A crystal with an effective electron mass of 1.6 mₑ, within a tolerance of 0.1 mₑ, is sought among 9 sheets that contain tin. Calculations are performed one crystal at a time, with PBEsol in VASP. The following values of band gap were taken from earlier calculations on the candidates.

```
candidate   band gap (eV)
Na2SnH6Se6            1.9
Hf2SnS6               1.0
GaSnSbS4              0.4
Hf2SnSO5              1.3
ZrSn2Se5S             0.3
GeSnSb4S8             0.4
ZnSnCl6               3.1
Na2SnH6S6             2.7
SnBiSbS4              0.6
```

For sheets that contain tin, earlier results indicate that the effective electron mass is mostly larger where the band gap is larger. The candidates are chosen on this basis. The search begins with ZrSn2Se5S, giving 0.5 mₑ. To bring the value up, the next pick had a larger band gap. It was ZnSnCl6, whose band gap was 3.1 eV, and the result was 1.5 mₑ. The target of 1.6 mₑ is thereby met within the tolerance, and this crystal is identified as the one sought.